Target for Al2CdS4 (I-4): a shortest interatomic distance of 2.251 Å, within 0.003 Å. I change the pressure and calculate each setting with PBEsol in the unnamed plane-wave code. I can only run the calculations at 0, 0.9, 2.1, 9, 15, 22.5 and 30 GPa.

The first run, at 0 GPa, gives 2.261 Å. So far the result is too high. I know that pressure usually brings the atoms closer together, so the next setting to try was 2.1 GPa. It gave 2.250 Å.

This is within tolerance, so the search ends after two runs. Exactly 2.251 Å would come at about 1.909 GPa, interpolating between runs.